At which pressure does the volume per atom of TaAl3 (I4/mmm) reach 15.51 Å³, within 0.07 Å³? Calculations with PBEsol in Quantum ESPRESSO 7.5 can answer this. Runs were possible at a fixed set of settings only. These were 0, 4, 8 and 16 GPa.

The first run is at 8 GPa. It gives 14.77 Å³.

The search tries 0 GPa next and gets 15.55 Å³. The reason for this choice is simple. The value was too low, and pressure lowers the volume per atom.

That is within the tolerance, and the search ends.

An interpolation between the runs puts the exact value of 15.51 Å³ at about 0.41 GPa.